## Screening of films that contain tin for electron affinity

Among 13 films that contain tin, a crystal is sought whose electron affinity equals 5.02 eV, within 0.06 eV. Each candidate is calculated in turn with r2SCAN in VASP 6.6.1.

Values of the mean nearest-neighbour distance, taken from earlier calculations, are shown for every candidate in the table.

| candidate | crystal structure | film | mean nearest-neighbour distance (Å) |
|---|---|---|---|
| Si2SnN4(010) | P2_1/m | 7.6 Å | 1.7345 |
| ZnSnO3(0001) | R-3 | 18.7 Å | 2.0057 |
| Sn4PbSe5(110) | I4/mmm | 6.0 Å | 2.7292 |
| PtSnSe(001) | P2_13 | 9.5 Å | 2.5034 |
| GeSnN2(010) | Ima2 | 3.8 Å | 1.8618 |
| Cs2SnCl6(111) | Fm-3m | 17.9 Å | 2.7239 |
| HfSnS4(110) | Imma | 7.8 Å | 2.4372 |
| SnSiO4(100) | P-42_1m | 9.1 Å | 1.7513 |
| PbSnS2(010) | Amm2 | 6.2 Å | 2.5429 |
| Rb2SnBr6(111) | Fm-3m | 18.4 Å | 2.8651 |
| SnS2(001) | Fd-3m | 5.3 Å | 2.4738 |
| Ge2SnTe2Se(11-20) | P3m1 | 6.3 Å | 2.6419 |
| GeSnO4(100) | I-4m2 | 5.8 Å | 1.8792 |

Among films that contain tin, a larger mean nearest-neighbour distance has mostly gone with a smaller electron affinity in earlier results. The choice of candidate follows this. Calculation begins with ZnSnO3(0001), which gives 4.65 eV. This is too low, so a crystal with a smaller mean nearest-neighbour distance comes next: SnSiO4(100), whose mean nearest-neighbour distance is 1.7513 Å. It gives 5.05 eV. This crystal is therefore the one sought, and the search ends.